# Finding the biaxial strain in the (001) plane that gives Na4Br3Cl (Pm-3m) a chosen volume per atom

The biaxial strain in the (001) plane is adjusted until the volume per atom of Na4Br3Cl (Pm-3m) lies within 0.1 Å³ of 25.4 Å³. Each run uses SCAN as implemented in VASP. Each calculation must use one of the settings -1, 0, +1 and +2 %. Settings outside this list are not available.

The search begins at 0 %, which gives 24.6 Å³.
It is known that stretching a crystal usually gives it more volume. With the current value too low, this fixes the side on which the next setting lies. The run at +1 % gave 25.0 Å³.
Following a straight line through the two latest results, the target should lie near +2.0 %. The run is made at +2 % and yields 25.4 Å³.
The result meets the target of 25.4 Å³ within the tolerance. No further run is needed, and the search ends after three runs.